Matching a target band gap within a set of crystals of space group P2_1/c

Calculations with WC in GPAW 26.7.0, performed for one candidate at a time, were used to find which of 16 crystals of space group P2_1/c has a band gap of 4.466 eV, within 0.200 eV. All calculations were performed on structures relaxed beforehand with r2SCAN.

For every candidate, the mean atomic mass is available beforehand, as listed below.

| candidate | mean atomic mass (u) |
|---|---|
| ZrGeO4 | 37.98 |
| TaSeN | 91.31 |
| SiPb2Se4 | 108.34 |
| NaBO2 | 16.45 |
| NaTeHO4 | 30.80 |
| LiBO2 | 12.44 |
| Pt5Se4 | 143.48 |
| IrP2 | 84.72 |
| Ca3WO6 | 40.01 |
| GeSnO4 | 42.56 |
| NaHSeO4 | 23.85 |
| TaNO | 70.32 |
| CaMg2WO6 | 36.85 |
| CuBO2 | 26.59 |
| SiGeO4 | 27.45 |
| FeAsSe | 69.91 |

For crystals of space group P2_1/c, earlier results indicate that the band gap is mostly smaller where the mean atomic mass is higher. This served as a guide in the search.

Starting with FeAsSe, we obtain a band gap of 0.451 eV.

With the value below the target, we turned to LiBO2, whose mean atomic mass is lower at 12.44 u, giving 5.655 eV.

From the last two results, a straight line meets the target at a mean atomic mass of roughly 25.57 u. Among those left, CuBO2 is nearest with 26.59 u, and its result is 1.548 eV.

Assuming a linear relation between the last two points, the target corresponds to a mean atomic mass of roughly 16.54 u. Among the candidates left, NaBO2 is closest at 16.45 u, and it yields 4.536 eV.

The search among crystals stopped here, with the sought crystal identified after four runs.